ZnTe (zinc blende): reaching a target band gap by varying the biaxial strain in the (001) plane

Our aim is a band gap of 0.985 eV for ZnTe (zinc blende), within 0.005 eV, by choosing the biaxial strain in the (001) plane. We find the right setting through PW91 calculations done with FLEUR MaX-R8.1. The crystal structures used here had been relaxed beforehand with PBE. We are restricted here to a fixed set of settings, namely -1, -0.5, 0, +0.5 and +1 %.

We begin at 0 %, which gives 1.030 eV. We are too high so far, but one point alone does not show the direction. A run at -1 % gives 1.045 eV. That step moved us away from the target. The next run is therefore at +1 %, on the other side, and gives 0.939 eV.

The runs at 0 % and +1 % lie on either side of the target, so we try +0.5 % in between and obtain 0.984 eV. Since this falls within the tolerance, the search ends after four runs. If we interpolate between the runs, the value 0.985 eV itself lies at about +0.489 %.